Finding a crystal with a set mean nearest-neighbour distance among crystals that contain silicon

I search 10 crystals that contain silicon for a mean nearest-neighbour distance of 2.13 Å ± 0.02 Å, calculating one candidate after another with PBE in the unnamed plane-wave code. The table shows the mean atomic mass, which is known for all candidates.

| candidate | mean atomic mass (u) |
|---|---|
| HfPtSi (half-Heusler) | 133.89 |
| SiO2 (P6_322) | 20.03 |
| CoNiSiGe (P2_1) | 54.59 |
| Si3Ge2PbC2 (P3m1) | 57.59 |
| TaSi2 (P6_222) | 79.04 |
| Co2Pt2SiGe (Pm) | 101.46 |
| Si8GeSnC2 (Cm) | 36.67 |
| SiGe2Pb (Pmn2_1) | 95.14 |
| TiSi (Cmmm) | 37.98 |
| VWSi2Ge2 (Amm2) | 72.70 |

I rely on a trend from earlier results for crystals that contain silicon: those whose mean atomic mass is higher mostly have a mean nearest-neighbour distance that is larger.

I start with SiO2, which gives 1.62 Å. The result is below the target. Next is TaSi2, whose mean atomic mass is higher at 79.04 u. It gives 2.58 Å. Drawing a straight line through the last two points, I expect the target at a mean atomic mass of roughly 51.38 u. I pick CoNiSiGe (54.59 u) and get 2.37 Å. From a straight line through the two latest results, the target lies near a mean atomic mass of 26.65 u. Si8GeSnC2, with 36.67 u, is closest and gives 2.14 Å. This is the crystal I was looking for, so the search ends here.